## Screening crystals of space group Pm-3m that contain fluorine for a target minimum direct gap

Suppose a minimum direct gap of 3.8 eV is required, within 0.1 eV. Which of 9 crystals of space group Pm-3m that contain fluorine provides it? We calculate candidates one at a time, using VASP with PBEsol. The volume per atom of each candidate is known from earlier calculations and is listed in the table below.

| candidate | volume per atom (Å³) |
|---|---|
| K3SF | 24.96 |
| Na3TeF | 20.35 |
| K3SeF | 26.12 |
| Li3OF | 9.73 |
| K3TeF | 28.48 |
| Cs3TeF | 38.21 |
| SrCd3F8 | 13.79 |
| Ca3AsF3 | 21.56 |
| Rb3TeF | 32.78 |

Here we rely on earlier results for crystals of space group Pm-3m that contain fluorine, in which a larger volume per atom mostly goes together with a smaller minimum direct gap.

For K3SF, the first candidate, the result is 2.4 eV.

Too low, then. Next is SrCd3F8, whose volume per atom of 13.79 Å³ is smaller, and it yields 3.5 eV.

Next, a linear estimate gives a volume per atom of about 10.74 Å³, and Li3OF, with 9.73 Å³, is the closest candidate left. It gives 5.5 eV.

After three runs, the search stops. Given the results and the guiding rule, the wanted crystal should have a volume per atom between 9.73 Å³ and 13.79 Å³, yet no candidate still untried lies in that range. Of all the crystals computed, SrCd3F8 came closest, with 3.5 eV.